For HfTi3WC5 (R3m), the question is which biaxial strain in the (0001) plane gives a density of 9.199 g/cm³ within 0.010 g/cm³. It is answered with PBEsol calculations, run in CP2K. Calculations can be run only at the settings -1.5, -1, -0.5 and 0 %, so the answer has to be taken from among these values.

The first run, at 0 %, gives 9.011 g/cm³.

Here the value is too low, and stretching a crystal usually lowers its density. This points to −0.5 % as the next setting, which yields 9.073 g/cm³.

Drawing a straight line through the two latest points puts the target at roughly −1.52 %. At −1.5 %, the nearest available setting, the result is 9.201 g/cm³.

This is within the tolerance of the target, so the search ends after three runs.